Which of 10 crystals of four elements has a transverse speed of sound within 0.07 km/s of 1.89 km/s? Candidates are calculated one by one with SevenNet-0+D3(BJ) in SevenNet 0.13.0. Earlier calculations give the mean nearest-neighbour distance for every candidate, as shown in the following table.

| candidate | mean nearest-neighbour distance (Å) |
|---|---|
| AlGa2InO6 (P-3m1) | 1.9674 |
| Ba3Zr2HfO9 (P4/mmm) | 2.2743 |
| KLiBi2O6 (R3) | 2.1658 |
| NaMgHI2 (P2/m) | 2.5936 |
| NaLiTa2O6 (R3) | 1.9875 |
| AlIn6As6P (Cm) | 2.5645 |
| LaZnPO (P4/nmm) | 2.4255 |
| ScAlIn2O6 (C2/m) | 1.9684 |
| Rb2KNb3O9 (P3m1) | 2.0970 |
| Y4Zr3HfO14 (R-3m) | 2.1370 |

The candidates are crystals of four elements. For such crystals of four elements, earlier results link a larger mean nearest-neighbour distance with a lower transverse speed of sound in most cases. The choice relies on this link.

LaZnPO is calculated first and gives 2.52 km/s. Since the value is above the target, a crystal with a larger mean nearest-neighbour distance is chosen next. This is NaMgHI2 (2.5936 Å), which gives 1.76 km/s. Fitting a straight line to the last two points gives a target mean nearest-neighbour distance near 2.5648 Å. AlIn6As6P, with 2.5645 Å, is the nearest candidate left and gives 1.90 km/s. This is within the tolerance. The search ends after three runs with this crystal.